### Tuning the lattice parameter a of LiBC (P6_3/mmc) by pressure

For LiBC (P6_3/mmc), the pressure is varied until the lattice parameter a is 2.729 Å within 0.002 Å. All runs use r2SCAN in VASP. The available settings are limited to 0, 3, 6 and 12 GPa.

First run at 0 GPa: 2.740 Å. So far the result is too high, and because pressure usually shortens the lattice parameters, the search moves to 6 GPa: 2.719 Å. By a straight line through the last two runs, the target lies near 3.1 GPa. At 3 GPa, the nearest available setting, the result is 2.729 Å. This meets the target within the tolerance. The search ends after three runs.